For TiAl2Co (R3m), the thickness of a film with (11-20) faces is varied until the surface energy reaches 1.518 J/m² within 0.006 J/m². All runs use PBEsol in VASP. Runs are available only at the following settings: 4.3, 5.7, 7.1 and 8.5 Å.

The first run, at 7.1 Å, gives 1.502 J/m².

This is too low, and one run does not show which way to go. A second run at 5.7 Å gives 1.516 J/m².

With this result inside the tolerance, the workflow finishes after two runs.